Search among crystals that contain antimony for a given minimum direct gap

Among 13 crystals that contain antimony, a crystal with a minimum direct gap of 0.77 eV, within 0.06 eV, was sought. Candidates were calculated one after another with revPBE+D3(BJ) in CP2K 2026.2. The known values of mean atomic mass for the candidates were:

```
candidate    structure  mean atomic mass (u)
Sb2Te2S            R3m                   106
SbSeS             C2/m                    78
Na3SbS3            R3c                    41
Ca4SbBr2N        I-4m2                    57
Zn3Sb2O8        P2_1/c                    44
TlSbI4            Cmmm                   139
Al2SbP             R3m                    52
InAlSb2          P-4m2                    96
SnPbSbP            R3m                   120
B3SbAs2           Imm2                    51
AlInSbAs            Pm                    85
Al6GaSb2As5        R3m                    61
Al2InSb2As        P3m1                    81
```

Since earlier results for crystals that contain antimony had mostly paired a higher mean atomic mass with a smaller minimum direct gap, this relation was used to pick the next candidate.

Na3SbS3 was calculated first and gave 2.70 eV. Since the value was above the target, the search moved to a higher mean atomic mass with SnPbSbP, at 120 u, which gave 0.90 eV. A result that high called for a higher mean atomic mass. The next candidate, TlSbI4, with a mean atomic mass of 139 u, gave 0.73 eV. With this result, the crystal that had been sought was found after three runs.